We want the Debye temperature of MgSe (rock salt) at 302 K, within 2 K. Calculations with r2SCAN in the unnamed code tell us which share of Se replaced by Te achieves this. Runs are available at 0, 16.7, 66.7, 83.3 and 100 % and at no other setting, so the answer must be one of these.

We begin at 83.3 %, which gives 307 K. Too high. With only one run we lack a direction, so we calculate at 66.7 % and find 320 K. This step takes us further from the target, so we try 100 % on the opposite side. It gives 295 K. No available setting meets the tolerance. The target of 302 K falls between 83.3 % and 100 %, of which 83.3 % comes closer with 307 K. Interpolating linearly between them, we expect the target at roughly 90 %.

We now collect the runs above in one table, keeping the order in which they ran.

```
share replaced (%)  elastic Debye temperature (K)
83.3                                          307
66.7                                          320
100                                           295
```